Calculations with HSE06@PBE in GPAW are used to find the thickness of a film with (001) faces that gives NaH (rock salt) a minimum direct gap of 5.213 eV, with a tolerance of 0.030 eV. The crystal structures had been relaxed with PBEsol before these calculations. Runs are available at 7.2, 12, 16.8 and 21.6 Å and at no intermediate or further settings.

The first run, at 12 Å, gives 4.865 eV. The result is too low. A second run at 21.6 Å is needed to see the direction of the change and gives 4.624 eV. Going the other way, to 7.2 Å, gives 5.206 eV, because the previous step moved away from the target. Since this is close enough to 5.213 eV, the search is complete.